Here is how I searched the 13 crystals that contain sulfur for one with a density of 5.155 g/cm³, to within 0.200 g/cm³. Each density was calculated separately with LDA in SIESTA.

Below is a table of the candidates with their mean atomic mass, known in advance.

```
candidate     structure  mean atomic mass (u)
InAgS2             P3m1                 71.70
NbW3SeS7           P3m1                 78.98
Li2SeS           P6_3mc                 31.23
SiS2              I-42d                 30.74
Ga4Se3S3           P2/m                 61.20
Sn4Se5S3           P3m1                 80.49
Mg4TeSe2S            Cm                 51.85
WS2           CdI2 type                 82.65
TiPtS4             P2/m                 61.86
GeSn2Te3SeS2       P3m1                 92.88
TlBiS2             R-3m                119.37
CdPbS2               Cm                 95.93
Na2Li2SeS           R3m                 28.48
```

In earlier results for crystals that contain sulfur, the ones with a higher mean atomic mass mostly have a higher density too, so I picked candidates with that in mind.

For Mg4TeSe2S, the first one I calculated, the result was 3.245 g/cm³. Being too low, the result pointed to a crystal with a higher mean atomic mass. That was Sn4Se5S3, at 80.49 u, with a result of 5.873 g/cm³. A straight line through the last two results puts the target at a mean atomic mass of about 72.67 u. Of the crystals left, InAgS2 comes nearest, at 71.70 u, and it gave 5.049 g/cm³. That matches 5.155 g/cm³, so this crystal is the one the search was after.